The search concerns 13 crystals of three elements. The aim is to find one with a minimum direct gap of 3.86 eV ± 0.10 eV, calculating the candidates one at a time with rVV10 in Quantum ESPRESSO. Relaxation of the structures was done separately, with r2SCAN, before the present calculations.

Known values of mean atomic mass for the candidates are listed below.

| candidate | structure | mean atomic mass (u) |
|---|---|---|
| AgSbS2 | R3m | 73.4 |
| Sc3AlN4 | R-3m | 27.2 |
| YNbO4 | C2/m | 41.0 |
| GaIn2P3 | Imm2 | 65.4 |
| NaGaS2 | I-42d | 39.2 |
| La2SO2 | P-3m1 | 68.4 |
| AlIn5P6 | Cm | 65.6 |
| WPb2O5 | C2/m | 84.8 |
| Cd2SeS | Pmn2_1 | 84.0 |
| Ge2TeSe | Cm | 88.0 |
| NbGaO4 | C2/m | 37.8 |
| Al5Ga3As8 | Cm | 59.0 |
| Cd4SeS3 | Pm | 78.1 |

For crystals of three elements, earlier results indicate that the minimum direct gap is mostly smaller where the mean atomic mass is higher. This serves as a guide.

1. The search starts with Ge2TeSe, which gives 0.60 eV.
2. The value lies below the target. Next comes NbGaO4, which has a lower mean atomic mass, namely 37.8 u, and gives 3.85 eV.

The search is complete. This crystal is the one that was looked for.